Which of 13 crystals of three elements has a minimum direct gap of 2.325 eV, within 0.100 eV? I calculate the minimum direct gap with SCAN in VASP, one candidate at a time.

I list below the known formation energy of the candidates, as obtained in earlier calculations.

| candidate | formation energy (eV/atom) |
|---|---|
| BaTiO3 (cubic perovskite) | -3.44 |
| BeSiN2 (I-42d) | -1.46 |
| InBN2 (R3m) | 0.03 |
| SrTiO3 (cubic perovskite) | -3.53 |
| CsCdBr3 (cubic perovskite) | -1.56 |
| Cd4Se3S (P3m1) | -0.71 |
| NbAu3Se4 (P-43m) | -0.39 |
| LuSbO4 (P2_12_12) | -2.58 |
| HfSnO3 (P4mm) | -2.74 |
| Cu2PbO2 (C2/c) | -0.83 |
| HgZnTe2 (P-4m2) | -0.31 |
| Ca4Te3S (Pm-3m) | -1.91 |
| GaAlN2 (P3m1) | -1.16 |

For crystals of three elements, earlier results link a higher formation energy to a lower value of minimum direct gap in most cases. I pick candidates with this in mind.

1. I start with HfSnO3, which gives 2.439 eV.
2. That is too high, so I take a crystal with a higher formation energy next: LuSbO4, whose formation energy is -2.58 eV/atom. It gives 2.256 eV.

With this crystal the search is complete after two runs.